Screening crystals that contain selenium for a chosen mean nearest-neighbour distance

We now ask which of 10 crystals that contain selenium has a mean nearest-neighbour distance of 2.79 Å, within 0.01 Å, calculating the mean nearest-neighbour distance for one candidate at a time with PBE in VASP. As a guide, the following table gives the known mean atomic mass of each candidate.

| candidate | mean atomic mass (u) |
|---|---|
| Ca2GaCuSe4 (I-42m) | 66.16 |
| MgSn3Se4 (Pm-3m) | 87.04 |
| Mn2TeSe (P-4m2) | 79.11 |
| Cd2HgSe2S (P3m1) | 102.57 |
| ZnCdSe2 (Pmc2_1) | 83.93 |
| SeO2 (P4_2/mnm) | 36.99 |
| Na2BiSbSeS3 (Pmm2) | 68.98 |
| Sc2BiSbTe4Se2 (Pm) | 108.90 |
| Cd8Se3S5 (P3m1) | 81.03 |
| Zn3CdTe2Se2 (P-4m2) | 90.21 |

Within crystals that contain selenium, earlier results show that a larger mean nearest-neighbour distance is mostly found together with a higher mean atomic mass, and we let this guide the choice.

1. Our first choice is MgSn3Se4, for which we obtain 2.98 Å.
2. This is too high, so a crystal with a lower mean atomic mass is chosen next: Na2BiSbSeS3, with a mean atomic mass of 68.98 u. It gives 2.79 Å.

With this result inside the tolerance, we have found the crystal we were looking for.